The question is which of 10 crystals that contain silicon reaches a minimum direct gap of 2.62 eV to within 0.07 eV. Candidates are calculated one after another with LDA in ABINIT 10.8.3. No relaxation was performed at this stage. The structures had already been relaxed with PBE+D3(BJ). Already available for all candidates is the mean atomic mass, tabulated below.

\begin{tabular}{lrr}
\hline
candidate & structure & mean atomic mass (u) \\
\hline
SiS2 & I-42d & 30.7 \\
SiPbN2 & R3m & 65.8 \\
SiPbCl6 & C2 & 56.0 \\
SiSeS & P3m1 & 46.4 \\
BaSiN2 & R3m & 48.4 \\
SiGeN2 & R3m & 32.2 \\
SiS2 & Ibam & 30.7 \\
Si2CO2 & I-4m2 & 20.0 \\
SiPbI6 & C2 & 124.6 \\
SiS2 & P2\_1/c & 30.7 \\
\hline
\end{tabular}

The choice is guided by earlier results for crystals that contain silicon: in most of them, a higher mean atomic mass is accompanied by a smaller minimum direct gap. First to be calculated is SiGeN2, with 2.18 eV. The result falls short of the target. The next candidate therefore has a lower mean atomic mass: Si2CO2 (20.0 u), which gives 2.66 eV. The value 2.66 eV for Si2CO2 satisfies the target of 2.62 eV, which ends the search after two runs.